Choice of strain along [100] under uniaxial stress for a target volume per atom of TiSiGe (Fdd2)

Target: a volume per atom of 15.105 Å³ for TiSiGe (Fdd2), within 0.020 Å³. The strain along [100] under uniaxial stress is varied, and each run is calculated with r2SCAN in VASP 6.6.1. Runs can be made at 0, +1, +2 and +3 % and at no other settings.

We start at +3 % and obtain 15.228 Å³. Because stretching a crystal usually gives it more volume, a value that is too high points to the next setting, +1 %. It gives 15.003 Å³. A straight line through the last two runs reaches the target at about +1.9 %. The nearest available setting, +2 %, gives 15.114 Å³. This lies within the tolerance, and the search is complete.

The runs, listed in the order in which they were made:

| strain (%) | volume per atom (Å³) |
|---|---|
| 3 | 15.228 |
| 1 | 15.003 |
| 2 | 15.114 |